## Finding a specified effective electron mass among crystals that contain arsenic

Which of 8 crystals that contain arsenic has an effective electron mass of 0.382 mₑ, within 0.007 mₑ? We answer this by calculating one candidate at a time with PBEsol in Elk 10.4.9. The crystal structures had been relaxed with r2SCAN before these calculations. We begin from values obtained in earlier calculations. The band gap of each candidate is shown below.

<table>
<tr><th>candidate</th><th>structure</th><th>band gap (eV)</th></tr>
<tr><td>GaBSbAs</td><td>R3m</td><td>0.6</td></tr>
<tr><td>CaMg2AsP</td><td>P3m1</td><td>1.3</td></tr>
<tr><td>TaRuAs</td><td>half-Heusler</td><td>0.4</td></tr>
<tr><td>TiIrAs</td><td>half-Heusler</td><td>0.7</td></tr>
<tr><td>K2NaAsCl6</td><td>Fm-3m</td><td>3.0</td></tr>
<tr><td>SrMg2AsP</td><td>P3m1</td><td>1.3</td></tr>
<tr><td>Al2SbAs</td><td>R3m</td><td>0.4</td></tr>
<tr><td>NbRuAs</td><td>half-Heusler</td><td>0.3</td></tr>
</table>

To guide the choice, we rely on a trend seen in earlier results for crystals that contain arsenic: where the band gap is larger, the effective electron mass is mostly larger as well.

1. For NbRuAs, the first candidate, the effective electron mass is 0.289 mₑ.
2. Too low. The next candidate should have a larger band gap, so we take TiIrAs, whose band gap is 0.7 eV. Result: 0.210 mₑ.
3. TiIrAs does not follow the rule of thumb: its result lies further from the target. This shows that the band gap is not all that matters. The search continues. We are below the target and go to a larger band gap: the calculation for CaMg2AsP, with a band gap of 1.3 eV, yields 0.382 mₑ.

This value matches the target of 0.382 mₑ, so the crystal is the one sought, and we stop here.